The biaxial strain in the (0001) plane is sought at which the in-plane stress of Ti4AlN3 (P6_3/mmc) reaches −6.92 GPa, within 1.00 GPa. This is answered by calculations with MACE-MPA-0 in MACE. Calculations can be carried out at -2.4, -1.2, +1.2 and +2.4 %, and at no other settings.

The search is started at +2.4 %. The result is 8.68 GPa. The present value is too high. The side to search is set by a known relation: more stretching needs more tensile stress. Accordingly −1.2 % is used. It yields −4.94 GPa. Moving on in the same direction, −2.4 % is tried. It gives −10.55 GPa. No setting meets the tolerance. The target of −6.92 GPa lies between the results of −2.4 % and −1.2 %, which are neighbours among the available settings. Neither result is close enough. The nearest is obtained with −1.2 %, at −4.94 GPa. A straight line between the two results reaches the target at about −1.6 %.